Among 12 crystals of four elements, we look for one with a transverse speed of sound of 4.9 km/s, within 0.1 km/s. The transverse speed of sound is calculated with SevenNet-0 in SevenNet for one candidate after another. The mean nearest-neighbour distance of each candidate is known from earlier calculations and is listed below.

| candidate | mean nearest-neighbour distance (Å) |
|---|---|
| La2Ti3MnO10 (I-4m2) | 1.998 |
| TaWMoAs3 (P3m1) | 2.578 |
| Ba2CaHf3O9 (P-3m1) | 2.252 |
| Si2GeSnO8 (Pmmm) | 1.848 |
| Zr2VRu3Si3 (Amm2) | 2.533 |
| La2SnPbO6 (R-3) | 2.209 |
| Y3InP3N (P4/mmm) | 2.739 |
| SrCaPt3O8 (R3m) | 2.103 |
| La2LuY3O9 (P3m1) | 2.321 |
| MnCoNiPd (Pmm2) | 2.482 |
| MgZn2Cd3O6 (Cm) | 2.050 |
| MgZrAl2O6 (P4/mmm) | 1.973 |

A useful guide comes from earlier results for crystals of four elements. Those with a larger mean nearest-neighbour distance mostly have a lower transverse speed of sound, so we pick candidates with this in mind.

First we calculate MgZn2Cd3O6 and find 2.2 km/s.

We fall short of the target, so the next candidate is Si2GeSnO8, with a smaller mean nearest-neighbour distance of 1.848 Å. Its result is 4.8 km/s.

This is the crystal we were looking for, and the search ends here after two runs.